### Search over share of Sn replaced by Zn for a target mean nearest-neighbour distance of SnTe (rock salt)

I wanted to know at which share of Sn replaced by Zn the mean nearest-neighbour distance of SnTe (rock salt) reaches 2.96 Å, within 0.02 Å. I answered this with calculations using PET-MAD-S 1.6 in UPET 0.3.1. The answer has to come from runs at 0, 25, 50, 75 and 100 %, as I cannot run at any other setting.

At 25 %, the first run gives 3.12 Å. Since the result is too high and one run cannot show the direction, I ran a second calculation at 0 %. The result is 3.19 Å. Drawing a straight line through the last two points puts the target at about 82 %. At 75 %, the closest available setting, the result is 2.95 Å. That result lies close enough to the target of 2.96 Å, and the search stops after three runs.